**Screening crystals of four elements for a target effective hole mass**

We looked for a crystal with an effective hole mass of 2.053 mₑ, give or take 0.070 mₑ, among 15 crystals of four elements. Candidates were calculated one by one with PBE in VASP. From earlier calculations, the candidates have the following values of band gap:

<table>
<tr><th>candidate</th><th>band gap (eV)</th></tr>
<tr><td>BaSrTi2O6 (R3m)</td><td>2.35</td></tr>
<tr><td>LiNb2HO6 (R3)</td><td>3.05</td></tr>
<tr><td>Cs3SbAsCl9 (P3m1)</td><td>2.50</td></tr>
<tr><td>KHf2BiO6 (Amm2)</td><td>3.47</td></tr>
<tr><td>Mg3CdTe2Se2 (Cmm2)</td><td>1.51</td></tr>
<tr><td>Li2TaNbO6 (Cm)</td><td>2.87</td></tr>
<tr><td>Sr2ZrSnO6 (Fm-3m)</td><td>3.94</td></tr>
<tr><td>Si2GeSnO8 (Pm)</td><td>1.98</td></tr>
<tr><td>Zr2TiSiO8 (I-4m2)</td><td>3.50</td></tr>
<tr><td>AlGaSeO6 (P-42_1m)</td><td>0.53</td></tr>
<tr><td>CsRb5Br2O2 (I4/mmm)</td><td>0.32</td></tr>
<tr><td>Li4TaNb3O12 (R3)</td><td>3.49</td></tr>
<tr><td>Zn4TeSe2S (Aem2)</td><td>1.11</td></tr>
<tr><td>Mg2Hg2SeS3 (P3m1)</td><td>0.53</td></tr>
<tr><td>NbGaPb2O6 (P4/mmm)</td><td>1.29</td></tr>
</table>

Since earlier results for crystals of four elements show a larger band gap mostly going with a larger effective hole mass, the search follows that pattern when choosing candidates.

1. Starting with Mg2Hg2SeS3, we get 0.239 mₑ.
2. Too low. We move to a larger band gap and try Li2TaNbO6 (2.87 eV), which gives 1.701 mₑ.
3. From the last two results, a straight line suggests a band gap of roughly 3.43 eV. We try KHf2BiO6 (3.47 eV), the nearest remaining, and get 1.808 mₑ.
4. That is too low, so next comes a crystal with a larger band gap: Zr2TiSiO8, at 3.50 eV. It gives 4.308 mₑ.
5. That is too high, so next comes a crystal with a smaller band gap: Li4TaNb3O12, at 3.49 eV. It gives 2.048 mₑ.

That fits, so the search stops with this crystal.